Searching crystals of space group Pmc2_1 for a given band gap

Which of 14 crystals of space group Pmc2_1 has a band gap of 2.948 eV, within 0.100 eV? The band gap was calculated for one candidate at a time with PBEsol in VASP 6.6.1. Earlier calculations provide the mean nearest-neighbour distance for every candidate, as given in the following table.

```
candidate   mean nearest-neighbour distance (Å)
ZnGeN2                                     1.90
CrRuAs2                                    2.43
Pt4Si3Ge                                   2.43
Mg3ZnSi2O8                                 1.76
AlCdNO                                     1.92
KHS                                        1.95
MnCrAs2                                    2.36
ZrPtSi2                                    2.55
CaAlNO                                     1.94
GaAlN2                                     1.90
HfPtSi2                                    2.54
CrMoO6                                     1.66
ZrIr2MoSi2                                 2.47
GeSnSeS                                    2.51
```

For crystals of space group Pmc2_1, earlier results indicate that the band gap is mostly smaller where the mean nearest-neighbour distance is larger. The choice of candidates follows this tendency.

For Pt4Si3Ge, the first candidate, the calculated band gap is 0.000 eV. The next candidate is Mg3ZnSi2O8, selected for its smaller mean nearest-neighbour distance of 1.76 Å, since the previous value was too low. Its result is 4.132 eV. Linear estimate from the last two results: a mean nearest-neighbour distance of about 1.95 Å. The closest remaining candidate is KHS, at 1.95 Å. It gives 3.038 eV. Since the value is within the tolerance, this crystal is identified as the one sought, and no further candidates need to be examined.